Selecting, from crystals of space group P4mm, a crystal of given lattice parameter a

Among 10 crystals of space group P4mm, one with a lattice parameter a of 2.91 Å within 0.05 Å is sought. Candidates are calculated one after the other with AM05 using VASP.

The following table lists the known mean atomic mass of each candidate.

```
candidate   mean atomic mass (u)
AlNiCuMo                    61.3
FeCo3Ni3Pt                  75.5
FeCo3Ni3Pd                  64.4
BaTiO3                      46.6
Fe3CoNiPt                   80.0
Sr2H2BrCl                   48.8
Sr2ZrTiO6                   41.0
CoNiSiSn                    66.1
AlNiRuMo                    70.7
SrTiO3                      36.7
```

Earlier results for crystals of space group P4mm show that those with a higher mean atomic mass mostly have a smaller lattice parameter a. This tendency guides the choice of candidates here.

The first candidate is Sr2H2BrCl, with a lattice parameter a of 4.13 Å. Since the result exceeds the target, the next candidate is chosen with a higher mean atomic mass. This is Fe3CoNiPt, with a mean atomic mass of 80.0 u, and its calculation yields 2.64 Å. A linear estimate from the last two results puts the target near a mean atomic mass of 74.3 u. The closest remaining candidate is FeCo3Ni3Pt (75.5 u), which yields 3.55 Å. After three runs, the search ends without a match. The results so far, read together with the rule that guided the search, place the wanted crystal at a mean atomic mass between 75.5 u and 80.0 u. However, none of the remaining candidates falls within this interval. The closest result was that of Fe3CoNiPt, at 2.64 Å, against a target of 2.91 Å.